At which biaxial strain in the (100) plane does the strain normal to the plane of Mo4SeS7 (Cm) reach −0.515 %, within 0.060 %? PBE+D3(BJ) calculations in GPAW are used to find out. No settings other than -1.6, -0.8, +0.8 and +1.6 % can be run.

The search begins at −0.8 %, with a result of 0.290 %.

Because a crystal that is stretched in a plane usually gets thinner across it, a value that is too high points to +1.6 % as the next setting. That run gives −0.553 %. That matches the target of −0.515 % within the tolerance, and the search stops here.